# Search among crystals of space group Pm for a target minimum direct gap

Aim: among 12 crystals of space group Pm, find one with a minimum direct gap of 2.08 eV (tolerance 0.10 eV). Each candidate is calculated in turn with PBE, using GPAW. Before these runs the structures were relaxed with a different method, PBEsol.

Candidates with their known mean atomic mass:

<table>
<tr><th>candidate</th><th>mean atomic mass (u)</th></tr>
<tr><td>MgSc2Al2CdO8</td><td>29.18</td></tr>
<tr><td>Ga3AlN4</td><td>36.52</td></tr>
<tr><td>MgSc2In2CdO8</td><td>41.73</td></tr>
<tr><td>Al2GaInSb4</td><td>90.69</td></tr>
<tr><td>Cd3HgSe4</td><td>106.71</td></tr>
<tr><td>ZrTi3O8</td><td>30.23</td></tr>
<tr><td>ZnAl2GeN4</td><td>31.00</td></tr>
<tr><td>Al6Sb2AsP3</td><td>47.77</td></tr>
<tr><td>ZnBe3O4</td><td>19.55</td></tr>
<tr><td>Al4Ga4SbAs7</td><td>64.56</td></tr>
<tr><td>MgSc2Ga2CdO8</td><td>35.29</td></tr>
<tr><td>YAlIn2N4</td><td>50.19</td></tr>
</table>

Earlier results for crystals of space group Pm show that those with a higher mean atomic mass mostly have a smaller minimum direct gap. Used this to choose the next candidate.

For Al4Ga4SbAs7, taken first, the calculated minimum direct gap is 0.46 eV. Too low, so next a crystal with a lower mean atomic mass: ZrTi3O8 (mean atomic mass 30.23 u), which gives 3.22 eV. From a linear estimate the target should lie at a mean atomic mass of about 44.41 u. The nearest candidate still untried is MgSc2In2CdO8, at 41.73 u, which gives 1.83 eV. A straight line through the last two results puts the target at a mean atomic mass of about 39.66 u. Nearest of those left is Ga3AlN4, at 36.52 u, and it gives 2.53 eV. Stopping the search here. Judging by the results and the rule behind the search, the wanted mean atomic mass should lie between 36.52 u and 41.73 u, and there is no untried candidate in that range. Closest so far is MgSc2In2CdO8 at 1.83 eV, against a target of 2.08 eV.